Here the goal is a lattice parameter c of 8.047 Å for La4S3O3 (P2/m), within 0.006 Å, and the setting to vary is pressure. All runs use PBEsol in VASP. Keep in mind that calculations could only be done for 0, 1.5, 3, 4.5 and 6 GPa.

First try: 0 GPa, which gives 8.162 Å. So far the result is too high, and pressure usually shortens the lattice parameters. That points to 1.5 GPa, and running it gave 8.125 Å. A straight line through the last two runs reaches the target at about 4.7 GPa. The nearest available setting is 4.5 GPa, which gives 8.069 Å. From a linear estimate through the last two runs, the target should be near 5.7 GPa. The closest available setting, 6 GPa, gives 8.045 Å. That is within tolerance of the target, so the search stops here.